### On the pressure required for a given mean nearest-neighbour distance of AlS (P6_3/mmc)

For AlS (P6_3/mmc), the pressure is sought at which the mean nearest-neighbour distance comes to 2.322 Å, within 0.002 Å. Each run is a calculation with optPBE-vdW in VASP. The set of settings at which calculations were possible is limited to 0, 1.5, 3 and 6 GPa.

The search begins at 0 GPa, where the value obtained is 2.333 Å.

The value obtained so far is too high. Since pressure usually brings the atoms closer together, the next run uses 1.5 GPa, which gives 2.321 Å. This lies within the tolerance around the target of 2.322 Å, and the search ends after two runs.